The task is to pick, from 15 crystals that contain hafnium, the one whose formation energy is −2.48 eV/atom within 0.10 eV/atom. We work through the candidates one by one, using LDA in Quantum ESPRESSO. The following table collects the volume per atom of each candidate from earlier calculations.

```
candidate           structure  volume per atom (Å³)
LiHfPd2               Heusler                15.162
Sr2HfPbO6               Fm-3m                13.960
HfPd2Si2               I4/mmm                15.066
SrHfO3       cubic perovskite                13.481
ZrHfAs4                Pmn2_1                18.120
Hf2AlRu3                P-3m1                15.041
ZrHf3Ni4Sn4             P-43m                17.974
La2ScHf                  Pmm2                26.318
ZrHfO4                   Pmmn                10.688
ZrHfV2Si4                  Pm                14.582
Hf2Mo2C3N                 R3m                10.749
HfGeO3       cubic perovskite                13.121
La2HfFeS6               Fm-3m                19.221
HfAlPd2               Heusler                15.595
ZrHfNb2W2                Pmma                18.244
```

For crystals that contain hafnium, earlier results suggest that a larger volume per atom usually goes with a higher formation energy. This helps us decide which candidate to try.

We start with HfPd2Si2. The calculation gives −0.77 eV/atom.

We are above the target, so we go to ZrHfO4, whose volume per atom of 10.688 Å³ is smaller. This gives −3.90 eV/atom.

If the volume per atom and the result were linked by a straight line, the target would sit at about 12.674 Å³. We choose HfGeO3, whose volume per atom of 13.121 Å³ is closest, and get −2.45 eV/atom.

This is within the tolerance of the target, so this crystal is the one we were looking for.